Crystals of three elements: selection by transverse speed of sound

Among 13 crystals of three elements, one with a transverse speed of sound of 2.17 km/s (tolerance 0.20 km/s) is sought. Candidates are calculated one by one using PET-MAD-S 1.6 in UPET. Table of volumes per atom for all candidates, taken from earlier calculations:

\begin{tabular}{lr}
\hline
candidate & volume per atom (Å³) \\
\hline
Mg2PCl (P3m1) & 21.5 \\
Sr2CdPt (R3m) & 36.4 \\
ZnPbP2 (P-4m2) & 24.0 \\
NaCdP (P6\_3mc) & 25.3 \\
NbSi4C5 (R3m) & 11.1 \\
BaCdF4 (R-3m) & 16.2 \\
Al2NiRu (Heusler) & 12.5 \\
Ti4CN2 (I-4m2) & 11.0 \\
K2PtF4 (P4/mmm) & 18.2 \\
HfTa2Si6 (C222) & 14.8 \\
ScBP2 (C2/m) & 14.8 \\
Si4SnC5 (R3m) & 11.5 \\
Hf3W2C5 (I-4m2) & 14.5 \\
\hline
\end{tabular}

For crystals of three elements, earlier results link a larger volume per atom to a mostly lower transverse speed of sound. The next candidate is chosen on that basis.

The search begins with Al2NiRu, for which the result is 3.94 km/s. The result is too high. Mg2PCl, with a larger volume per atom (21.5 Å³), follows and gives 3.09 km/s. Above target. The next candidate, ZnPbP2, has a larger volume per atom of 24.0 Å³ and returns 2.35 km/s. This crystal meets the target, and no further candidates need to be checked.